## Matching a set band gap within a group of crystals that contain cadmium

Calculations with PBEsol in FLEUR search 11 crystals that contain cadmium for a band gap of 0.695 eV, within 0.070 eV. One candidate is calculated at a time. The geometries come from an earlier relaxation with r2SCAN. For all candidates, the mean atomic mass is known in advance. The values are as follows.

| candidate | mean atomic mass (u) |
|---|---|
| CsCdF3 (cubic perovskite) | 60 |
| CdMoSnO6 (P312) | 47 |
| Cd2TeSe (R-3m) | 108 |
| Cd2Ge2TeS3 (Pmmm) | 74 |
| CdTe (zinc blende) | 120 |
| Cd2Sn2TeS3 (Pmmm) | 86 |
| Cd3SeS2 (Imm2) | 80 |
| CdCu2SiSe4 (I-42m) | 73 |
| MgCdO2 (P4/nmm) | 42 |
| CdHgTeSe (Pmm2) | 130 |
| Ca3Cd8 (Im-3m) | 93 |

In crystals that contain cadmium, the mean atomic mass and the band gap mostly move in opposite directions, as earlier results show. Those with a higher mean atomic mass thus tend to have a smaller band gap. This guided the search.

Cd2TeSe is calculated first. Its band gap comes out as 0.000 eV. The value is too low. The search moves to a lower mean atomic mass. Cd2Sn2TeS3, with 86 u, gives 0.000 eV. This lies below the target. A lower mean atomic mass is needed. CsCdF3 has 60 u and gives 3.188 eV. From the last two results, a linear estimate gives a mean atomic mass of about 80 u. The next candidate is Cd3SeS2, with 80 u. It gives 0.714 eV. This is the crystal that was looked for. No further crystals were checked.